## The volume per atom of AlP (zinc blende) as a function of biaxial strain in the (111) plane: work so far

Using MACE-MPA-0 in MACE, we search for the biaxial strain in the (111) plane that brings the volume per atom of AlP (zinc blende) to 20.446 Å³, accepting any result within 0.050 Å³. The setup allows runs at -1.6, -0.8, 0, +0.8 and +1.6 % only, and nothing in between.

A first run at 0 % yields 20.675 Å³.

Our current value was too high. Physics helps here: stretching a crystal usually gives it more volume. That fixes the side of the next setting, −1.6 %, and the run there gave 20.216 Å³.

Drawing a straight line through the last two results puts the target at roughly −0.80 %. The next run was therefore at −0.8 %, the nearest available setting, and gives 20.445 Å³.

This result is inside the tolerance, so the search is complete.